The task: find, among 12 nitrogen-doped crystals, one with a maximum gap near the Fermi level of 1.132 eV, to within 0.070 eV. Each candidate is calculated separately with GFN1-xTB in tblite.

The table lists the change in volume per atom for each candidate. These values come from earlier calculations.

```
candidate,crystal structure,defect,change in volume (%)
Si5SnC6,P3m1,"N-doped, cell of 36 atoms",-0.51
W3MoS8,Pmm2,"N-doped, cell of 24 atoms",-0.97
W4Se5S3,P3m1,"N-doped, cell of 36 atoms",-0.84
Si7SnC8,Cm,"N-doped, cell of 32 atoms",-0.47
WMo3S8,Pmm2,"N-doped, cell of 24 atoms",-1.29
SiGe5C6,P31m,"N-doped, cell of 36 atoms",1.04
Si4SnC5,I-4m2,"N-doped, cell of 50 atoms",-0.44
WMoS4,P-6m2,"N-doped, cell of 24 atoms",-1.25
W2SeS3,P3m1,"N-doped, cell of 24 atoms",-1.18
WMoSe2S2,P-6m2,"N-doped, cell of 24 atoms",-1.44
SiC,P6_3mc,"N-doped, −1.6% biaxial strain in the (0001) plane, cell of 32 atoms",0.03
GeC,P3m1,"N-doped, cell of 40 atoms",1.17
```

Earlier results for nitrogen-doped crystals show that a larger change in volume per atom mostly goes with a larger maximum gap near the Fermi level. This guides the choice.

We calculate N-doped WMo3S8 first. It gives 0.254 eV. This is too low. So the next crystal should have a larger change in volume per atom. We take N-doped Si7SnC8, with change in volume per atom −0.47 %. It gives 1.907 eV. From a straight line through the two most recent points, a change in volume per atom of about −0.85 % is expected to meet the target. Among those left, N-doped W4Se5S3 (−0.84 %) is nearest, and its result is 0.785 eV. A straight line through the last two results puts the target at a change in volume per atom of about −0.73 %. Of the remaining candidates, N-doped Si5SnC6 comes nearest (−0.51 %). It gives 1.767 eV. Result: no match. By the search rule and the data so far, the change in volume per atom should lie between −0.84 % and −0.51 %. The remaining candidates all fall outside this range. Closest result: N-doped W4Se5S3, with 0.785 eV.